# Finding the biaxial strain in the (100) plane that gives Ba2TaGaO6 (P4/mmm) a target minimum direct gap

For Ba2TaGaO6 (P4/mmm), which biaxial strain in the (100) plane brings the minimum direct gap to 1.70 eV, within 0.01 eV? Each trial is a PBEsol calculation in VASP 6.6.1. The available settings are -1.2, 0, +1.2 and +2.4 %. There are no runs at any other setting.

We start at 0 %. That gives 1.63 eV. That is too low, and one run does not tell us which way to go. So a second run at +2.4 %: it gives 1.76 eV. Draw a straight line through the last two points: it hits the target near +1.3 %. We take +1.2 %, the closest setting, and get 1.70 eV. Inside the tolerance. The search finishes after three runs.